To find which of 12 crystals of space group R3m has a volume per atom of 18.29 Å³ within 0.80 Å³, I calculated the volume per atom for one candidate at a time with PET-OMAD-S in UPET. The mean atomic mass is already known for every candidate, as listed below.

| candidate | mean atomic mass (u) |
|---|---|
| CaScTlN2 | 63.5 |
| Cd5Te2Se2S | 100.7 |
| Si5C3 | 22.1 |
| TiZnSb2 | 89.2 |
| Hg4Te3Se | 158.0 |
| AlSbPN | 48.4 |
| Bi4Sb3As | 159.5 |
| Zn3CdTe3Se | 96.3 |
| InBAsP | 57.9 |
| HfGe2N4 | 54.3 |
| MoSi7C8 | 24.3 |
| Mg2ZnCd4Se7 | 79.7 |

Among crystals of space group R3m, a higher mean atomic mass has mostly gone together with a larger volume per atom in earlier results, and we can use that to pick candidates. For Hg4Te3Se, the first one tried, the volume per atom is 33.17 Å³. That is too high, so the next candidate should have a lower mean atomic mass: Mg2ZnCd4Se7, with 79.7 u. It gives 26.73 Å³. The result is above the target, so I moved to a crystal with a lower mean atomic mass, namely MoSi7C8 (24.3 u). That gives 10.62 Å³. Fitting a straight line to the last two results gives a mean atomic mass of about 50.7 u. The remaining candidate closest to that is AlSbPN (48.4 u), and it comes out at 16.43 Å³. A linear estimate from the last two results suggests a mean atomic mass of about 56.1 u. Among those left, InBAsP is closest with 57.9 u. Its result is 17.91 Å³. So this crystal is the one, found after five runs.